Using PBEsol in Quantum ESPRESSO 7.5, we look through 9 crystals that contain palladium one by one for a static permittivity of 20, within 1.

Earlier calculations give the following band gaps for the candidates.

| candidate | structure | band gap (eV) |
|---|---|---|
| Cs2PdCl6 | Fm-3m | 1.4 |
| K2PdF4 | P4/mmm | 1.3 |
| HfPdSi | half-Heusler | 0.7 |
| K2PdF6 | Fm-3m | 2.2 |
| HfPdGe | half-Heusler | 0.6 |
| TiPdGe | half-Heusler | 0.7 |
| KNaPdH4 | I-4m2 | 2.3 |
| LiTiAlPd | F-43m | 0.9 |
| Rb2PdF6 | Fm-3m | 2.2 |

Previous results for crystals that contain palladium point to a trend: a larger band gap mostly comes with a lower static permittivity. The search follows this trend.

A first calculation, for K2PdF4, yields a static permittivity of 5.

Since the value is too low, a crystal with a smaller band gap comes next. That is HfPdGe, at 0.6 eV, and it yields 22.

This is above the target, so we move to a crystal with a larger band gap, namely HfPdSi (0.7 eV), which gives 21.

This crystal is the one sought, which ends the search after three runs.